# Finding a target work function among films that contain boron

Among 15 films that contain boron, which one has a work function of 5.231 eV, within 0.080 eV? I find out with PBE calculations in VASP, one crystal at a time. The table below lists the mean nearest-neighbour distance of each candidate, taken from earlier calculations.

```json
[
  {"candidate": "VB2(11-20)", "crystal structure": "–", "film": "8 Å, V at the surface", "mean nearest-neighbour distance (Å)": 1.898},
  {"candidate": "LuNi2B2C(100)", "crystal structure": "I4/mmm", "film": "8.7 Å", "mean nearest-neighbour distance (Å)": 1.832},
  {"candidate": "ZrTaB2(10-10)", "crystal structure": "R-3m", "film": "3.9 Å", "mean nearest-neighbour distance (Å)": 2.183},
  {"candidate": "WB(110)", "crystal structure": "I4_1/amd", "film": "6.7 Å", "mean nearest-neighbour distance (Å)": 2.017},
  {"candidate": "Pd2BC2(110)", "crystal structure": "I4/mmm", "film": "8.2 Å", "mean nearest-neighbour distance (Å)": 1.714},
  {"candidate": "Zr2Ta5B7(110)", "crystal structure": "–", "film": "11 Å, Zr at the surface", "mean nearest-neighbour distance (Å)": 2.290},
  {"candidate": "YNi2B2C(100)", "crystal structure": "I4/mmm", "film": "7.1 Å", "mean nearest-neighbour distance (Å)": 1.835},
  {"candidate": "YFe2B2(100)", "crystal structure": "I4/mmm", "film": "3.6 Å", "mean nearest-neighbour distance (Å)": 2.018},
  {"candidate": "CoNi3B2(110)", "crystal structure": "Fmm2", "film": "7.3 Å", "mean nearest-neighbour distance (Å)": 2.031},
  {"candidate": "AlB2P3(11-20)", "crystal structure": "P3m1", "film": "5.1 Å", "mean nearest-neighbour distance (Å)": 2.007},
  {"candidate": "La2BC3(001)", "crystal structure": "–", "film": "13 Å, B at the surface", "mean nearest-neighbour distance (Å)": 1.765},
  {"candidate": "ZnIr2B2(101)", "crystal structure": "I4/mmm", "film": "11.6 Å", "mean nearest-neighbour distance (Å)": 2.209},
  {"candidate": "GaBP2(0001)", "crystal structure": "–", "film": "13 Å, B at the surface", "mean nearest-neighbour distance (Å)": 2.261},
  {"candidate": "B6P(10-11)", "crystal structure": "R-3m", "film": "9.5 Å", "mean nearest-neighbour distance (Å)": 1.756},
  {"candidate": "Co3NiB2(110)", "crystal structure": "Fmm2", "film": "7.2 Å", "mean nearest-neighbour distance (Å)": 2.038}
]
```

For films that contain boron, a larger mean nearest-neighbour distance has mostly gone with a smaller work function in earlier results, and this guides my choice. Starting with ZnIr2B2(101), I find 4.581 eV. Since the value is too low, I move to Co3NiB2(110), whose mean nearest-neighbour distance is smaller at 2.038 Å. The result is 4.674 eV. Too low. The next candidate should have a smaller mean nearest-neighbour distance, so I pick VB2(11-20) (1.898 Å), which gives 5.194 eV. With this result I have found the crystal I was looking for.